The question is simple: for which biaxial strain in its plane does the mean nearest-neighbour distance of In2TeSe (single layer) come to 2.8004 Å, within a margin of 0.0030 Å? Calculations with SevenNet-0 in SevenNet supply the answer. The choice is limited, as the calculations can be carried out only at -3, -1.5, 0, +1.5 and +3 %.

At 0 %, the starting point, the result is 2.7852 Å.

So far the value is too low. Since stretching a crystal usually moves its atoms apart, the next setting to try is +1.5 %, which gives 2.7988 Å. That lies within the tolerance, and no further runs are needed.